We sought, among 15 crystals of two elements, a crystal with a density of 11.103 g/cm³ to within 0.300 g/cm³. Candidates were calculated one after another with r2SCAN using VASP 6.6.1.

Below, each candidate is listed together with its known mean atomic mass.

\begin{tabular}{lrr}
\hline
candidate & structure & mean atomic mass (u) \\
\hline
CoSi & C2/m & 44 \\
BaCd & CsCl type & 125 \\
FeF3 & ReO3 type & 28 \\
SiGe2 & C2/c & 58 \\
Zn3Al5 & P2/m & 41 \\
AlRh & CsCl type & 65 \\
NiRu & CsCl type & 80 \\
FeSi & P2\_13 & 42 \\
ReP2 & P6\_3/mmc & 83 \\
Si7Pb & Amm2 & 50 \\
CoAs3 & Im-3 & 71 \\
Al2Co & P4/mmm & 38 \\
In3Au & P4/mmm & 135 \\
InPd2 & Pnma & 109 \\
Y2O3 & P-3m1 & 45 \\
\hline
\end{tabular}

Among crystals of two elements, a higher mean atomic mass has mostly been found together with a higher density in earlier results, and the selection of candidates was guided accordingly.

The calculation for ReP2, taken first, gives 8.751 g/cm³. As the result falls short of the target, we turned to a crystal with a higher mean atomic mass, namely InPd2 (109 u), which yields 10.927 g/cm³. This crystal thus satisfies the target of 11.103 g/cm³ within the tolerance and is the one sought.